Which of 8 crystals of three elements has an effective electron mass of 0.501 mₑ, within 0.020 mₑ? We calculate the effective electron mass candidate by candidate with PBE+U in GPAW. Before these calculations, we relax the crystal structures with PBEsol. For each candidate, the minimum direct gap is known from earlier calculations. The table lists these values.

```
candidate           minimum direct gap (eV)
Cu2SiO3 (Cmc2_1)                      1.954
VGaO4 (Cmmm)                          0.772
TiWO5 (Pmc2_1)                        2.196
CaTa2O6 (P4_2/mnm)                    2.723
K2AgF3 (P-3m1)                        2.126
Cu4SO (P-43m)                         1.602
Ta2ZnO6 (P4_2/mnm)                    2.922
WSnO5 (Pmc2_1)                        2.339
```

For crystals of three elements, earlier results link a larger minimum direct gap with a larger effective electron mass in most cases. The next choice relies on this. The first candidate is Cu2SiO3, and its effective electron mass comes out as 0.623 mₑ. Since the result is too high, we go to a smaller minimum direct gap: Cu4SO, at 1.602 eV, gives 0.501 mₑ. This crystal matches the target of 0.501 mₑ, and the search stops after two runs.